Runs with PET-OMAD-S in UPET 0.3.1 are used to locate the thickness of a film with (010) faces at which the mean nearest-neighbour distance of InAlN2 (Pna2_1) equals 1.9352 Å, within 0.0020 Å. Available settings for the runs: 6.6, 10, 13.3 and 16.6 Å. No other values can be run.

First run at 6.6 Å: 1.8986 Å. The starting setting was the end of the available range, and its value was too low. The search can move in one direction only. Next: 13.3 Å, giving 1.9288 Å. Right direction, too short a step. Run at 16.6 Å: 1.9343 Å. The target was 1.9352 Å, and this result is within tolerance. Done.